Using CP2K with PBE+D3, 10 crystals of space group Cm that contain oxygen are screened one at a time for a band gap of 1.12 eV, within 0.09 eV. Relaxation of the crystal structures had been carried out with PBEsol beforehand. Listed below is the mean atomic mass of each candidate, known in advance.

| candidate | mean atomic mass (u) |
|---|---|
| MgZnCd3O5 | 51 |
| MgZnO2 | 30 |
| AlGaO3 | 29 |
| MgZn2Cd2O5 | 46 |
| MgZn3O4 | 36 |
| Mg2ZnCdO4 | 36 |
| MgZn3CdO5 | 41 |
| Zn3CdO4 | 47 |
| MgZn4O5 | 37 |
| Mg4Zn3O7 | 29 |

Guided by earlier results for crystals of space group Cm that contain oxygen, where a higher mean atomic mass mostly came with a smaller band gap, the search picks candidates accordingly.

Run 1: Zn3CdO4, with 0.36 eV.

Since the result falls short, MgZn3CdO5 is chosen for its lower mean atomic mass of 41 u. Result: 0.70 eV.

With the result too low, the search moves to MgZn4O5, whose mean atomic mass is 37 u, a lower value. It yields 1.08 eV.

Since this crystal fits, the search stops after three runs.